This search looks for the strain along [100] under uniaxial stress that brings the band gap of SiGeO4 (Cmmm) to 4.968 eV. A deviation of up to 0.006 eV is accepted. All runs use G0W0@PBE in VASP. The crystal structures were relaxed beforehand with PBE. Only the settings 0, +0.5, +1 and +1.5 % were available for the runs.

Run one is at 0 %, with a result of 5.051 eV.

Since the first setting lies at one end of the range, a result that is too high leaves only one side open. The search moves to +1 %. This run gives 4.984 eV.

The direction was right, but the step was too small. A run at +1.5 % goes further and yields 4.954 eV.

The search ends without a match. The target of 4.968 eV lies between the results for +1 % and +1.5 %. Neither result is within the tolerance. The best available setting is +1.5 %, which gives 4.954 eV. Linear interpolation places the target near +1.27 %.